Crystals that contain lanthanum: identification of a crystal with a specified maximum zone-centre phonon frequency without LO shift

Which of 13 crystals that contain lanthanum has a maximum zone-centre phonon frequency without LO shift of 377.7 cm⁻¹ within 40.0 cm⁻¹? To answer this, the maximum zone-centre phonon frequency without LO shift was calculated candidate by candidate using PBEsol in CP2K 2026.2. The table below lists the volume per atom of each candidate as known from earlier calculations.

```
candidate  structure  volume per atom (Å³)
LaHg       CsCl type                28.799
LaLuO3         P-6m2                19.790
LaTlSe2         R-3m                31.373
LaAl6          Pm-3m                31.602
LaScO3          P3m1                13.729
La2TiRuO6     P4/mmm                12.151
KLaHf2O6      P4/mmm                13.487
LaC2          I4/mmm                16.644
La3YN          Pm-3m                28.072
LaScO3         P-6m2                18.481
LaB2          I4/mmm                18.475
La2SeO2        P-3m1                20.502
LaLuO3          P3m1                14.408
```

Among crystals that contain lanthanum, a larger volume per atom has mostly gone with a lower maximum zone-centre phonon frequency without LO shift in earlier results, and the selection was made accordingly.

For La2TiRuO6, the first candidate, the calculated maximum zone-centre phonon frequency without LO shift is 790.0 cm⁻¹. Too high. Moving to a larger volume per atom, the next candidate is LaScO3 (P-6m2) (18.481 Å³), which yields 646.0 cm⁻¹. A straight line through the last two points reaches the target at a volume per atom of about 30.275 Å³. Among the candidates not yet calculated, LaTlSe2 (31.373 Å³) is closest and yields 154.6 cm⁻¹. The value lies below the target. La3YN, whose volume per atom is smaller at 28.072 Å³, was calculated next and gives 253.4 cm⁻¹. To raise the result, a candidate with a smaller volume per atom was selected: La2SeO2, with 20.502 Å³. It gives 388.1 cm⁻¹. With this result within the tolerance, the search is complete. It required five runs.